## Finding the strain along [010] under uniaxial stress that gives Ni4SiGe (Pmmn) a target uniaxial stress

Here I determine, with MACE-MPA-0 calculations in MACE 0.3.16, the strain along [010] under uniaxial stress at which Ni4SiGe (Pmmn) has a uniaxial stress of −1.989 GPa within 0.400 GPa. Runs were possible only at -1.6, -0.8, +0.8 and +1.6 %, so the answer is limited to these settings.

At +0.8 %, the first result is 2.003 GPa. The value so far is too high. Since more stretching needs more tensile stress, I moved to −0.8 %, which gave −2.199 GPa.

It meets the target of −1.989 GPa within the tolerance, so I made no further runs. An interpolation between runs puts exactly −1.989 GPa at about −0.720 %.